## Which of the crystals that contain phosphorus has the wanted density

Calculations with LDA in VASP 6.6.1 are used to search 13 crystals that contain phosphorus. The target is a density of 5.7 g/cm³, with a tolerance of 0.1 g/cm³. One candidate is calculated at a time. Below, the candidates appear with their known mean atomic mass.

```json
[
  {"candidate": "Sc2Ru2AsP", "structure": "P-6", "mean atomic mass (u)": 66.32},
  {"candidate": "Mg3Cu3P4", "structure": "P-43m", "mean atomic mass (u)": 38.74},
  {"candidate": "Ga4AsP3", "structure": "R3m", "mean atomic mass (u)": 55.84},
  {"candidate": "ZnBeGe2As2P2", "structure": "C2", "mean atomic mass (u)": 53.93},
  {"candidate": "NbP", "structure": "P6_3/mmc", "mean atomic mass (u)": 61.94},
  {"candidate": "Al6As5P", "structure": "P3m1", "mean atomic mass (u)": 47.29},
  {"candidate": "Ga4Sb2AsP", "structure": "I-4", "mean atomic mass (u)": 78.54},
  {"candidate": "In4Sb2AsP", "structure": "Ama2", "mean atomic mass (u)": 101.09},
  {"candidate": "Ga2AsP", "structure": "R3m", "mean atomic mass (u)": 61.34},
  {"candidate": "CsZnBP2O8", "structure": "P-1", "mean atomic mass (u)": 30.70},
  {"candidate": "AlIn4BBi4P2", "structure": "C222", "mean atomic mass (u)": 116.24},
  {"candidate": "Y4P2S3", "structure": "P-6m2", "mean atomic mass (u)": 57.08},
  {"candidate": "NaPF4", "structure": "R-3m", "mean atomic mass (u)": 21.66}
]
```

The choice is guided by a trend. For crystals that contain phosphorus, those with a higher mean atomic mass mostly show a higher density.

The search starts with Ga2AsP, which gives 4.9 g/cm³. The result lies below the target. We therefore turn to a crystal with a higher mean atomic mass: Ga4Sb2AsP, at 78.54 u. Its value is 5.4 g/cm³. Too low. We move to a higher mean atomic mass and select In4Sb2AsP, with 101.09 u. There the value is 5.6 g/cm³. The result matches the target of 5.7 g/cm³. This crystal is the one sought.